Candidates: 12 films with (010) faces that contain molybdenum. Wanted: a density of states near the Fermi level of 1.078 states/eV per atom, tolerance 0.030 states/eV per atom. The density of states near the Fermi level is computed candidate by candidate with PBEsol in GPAW 26.7.0.

Earlier calculations give the mean nearest-neighbour distance for every candidate. These values are listed here.

```json
[
  {"candidate": "Nb2WMo3(010)", "crystal structure": "Cmm2", "film": "4.5 Å", "mean nearest-neighbour distance (Å)": 2.5646},
  {"candidate": "NbMo5(010)", "crystal structure": "Cmmm", "film": "6.7 Å", "mean nearest-neighbour distance (Å)": 2.6696},
  {"candidate": "TaMo(010)", "crystal structure": "Cmmm", "film": "6.9 Å", "mean nearest-neighbour distance (Å)": 2.7209},
  {"candidate": "MoCS(010)", "crystal structure": "Cmc2_1", "film": "5.0 Å", "mean nearest-neighbour distance (Å)": 1.8776},
  {"candidate": "MoAsP(010)", "crystal structure": "Cmc2_1", "film": "22.9 Å", "mean nearest-neighbour distance (Å)": 2.3626},
  {"candidate": "HfNb2MoC4(010)", "crystal structure": "C2/m", "film": "7.9 Å", "mean nearest-neighbour distance (Å)": 2.1122},
  {"candidate": "NbWMo3C5(010)", "crystal structure": "–", "film": "14 Å, Nb at the surface", "mean nearest-neighbour distance (Å)": 2.1507},
  {"candidate": "VMo2Si5Ge(010)", "crystal structure": "Cm", "film": "9.0 Å", "mean nearest-neighbour distance (Å)": 2.5378},
  {"candidate": "W2MoSi5Ge(010)", "crystal structure": "Cm", "film": "4.6 Å", "mean nearest-neighbour distance (Å)": 2.5090},
  {"candidate": "NbMo(010)", "crystal structure": "Cmmm", "film": "4.5 Å", "mean nearest-neighbour distance (Å)": 2.6425},
  {"candidate": "Ti3MoN2(010)", "crystal structure": "Imm2", "film": "8.3 Å", "mean nearest-neighbour distance (Å)": 2.0096},
  {"candidate": "WMo2C3(010)", "crystal structure": "Cm", "film": "8.7 Å", "mean nearest-neighbour distance (Å)": 2.1146}
]
```

The search relies on earlier results for films with (010) faces that contain molybdenum. In these, the density of states near the Fermi level is mostly higher where the mean nearest-neighbour distance is larger. Starting candidate: NbMo(010), with 1.290 states/eV per atom. The value is too high, so the search moves to a smaller mean nearest-neighbour distance. VMo2Si5Ge(010) has 2.5378 Å, and its result is 0.633 states/eV per atom. The two latest results on a straight line point to a mean nearest-neighbour distance near 2.6087 Å. Of the remaining crystals, Nb2WMo3(010) is closest, with 2.5646 Å. It gives 1.079 states/eV per atom. This is the crystal that was looked for. The search ends here.